# Target volume per atom for TlS (I4/mcm): scan of share of Tl replaced by In

Calculations with r2SCAN in the unnamed plane-wave code determine the share of Tl replaced by In that brings the volume per atom of TlS (I4/mcm) to 26.72 Å³ within 0.06 Å³. Only the settings 0, 25, 50, 75 and 100 % are available for runs.

Starting at 75 %, the result is 25.90 Å³. Too low. One run does not show which way to go, so a second run at 100 %: 25.64 Å³. Wrong way. Run at 50 % on the opposite side gives 26.19 Å³. A straight line through the last two runs reaches the target at about 2 %. The nearest available setting, 0 %, gives 26.75 Å³. That matches 26.72 Å³ within tolerance, and the search stops here, after four runs.